At what strain along [110] under uniaxial stress does the volume per atom of Fe9Co7 (Pm-3m) reach 11.64 Å³, to within 0.01 Å³? We answer this with calculations using MACE-MPA-0 in MACE. We are restricted to the settings -2.4, -1.6, -0.8 and 0 %, and no other runs can be performed.

Starting at 0 %, we find 11.68 Å³. At this stage the value is too high. It is known that stretching a crystal usually gives it more volume, and so the setting -0.8 % should bring the value closer to the target. The run gives 11.64 Å³. Since this is close enough to the target of 11.64 Å³, no further runs are needed.